At which biaxial strain in its plane does the film height of ZrS2 (single layer) come to 2.829 Å, within 0.005 Å? This is determined below with PBEsol in VASP. The settings considered here are restricted to -1, 0, +1 and +2 %.

At 0 %, a value of 2.899 Å is obtained.

As the value lies above the target and one run alone does not indicate the trend, +2 % is tried next, giving 2.829 Å.

The result is therefore sufficiently close to the target of 2.829 Å, and no further runs were needed.